At what share of Na replaced by Li does NaCl (rock salt) reach a volume per atom of 21.9 Å³, within 0.3 Å³? To find out, I run calculations with r2SCAN in GPAW 26.7.0. The calculations can be set up at 0, 25, 50, 75 and 100 %, and at no other settings.

Starting at 50 %, the calculation gives 19.6 Å³. That is lower than wanted. A second run at 25 %, to find the direction, gives 20.8 Å³.

From the last two runs, a linear estimate gives 2 %. The closest setting available is 0 %, and it gives 21.9 Å³. This meets the target of 21.9 Å³ within the tolerance, which ends the search.